For ZrTe (WC type), we vary the strain along [0001] under uniaxial stress until the transverse strain matches -0.6 % to within 0.1 %, calculated with PBEsol in CP2K. Only the settings -2.4, -1.2, +1.2 and +2.4 % are admissible for the calculations.

A first calculation at -1.2 % returns 0.5 %.

+1.2 % is chosen next because the value is too high and a crystal that is stretched in one direction usually shrinks across it. This run gives -0.5 %. The search is complete after two runs, since this value matches the target within the tolerance.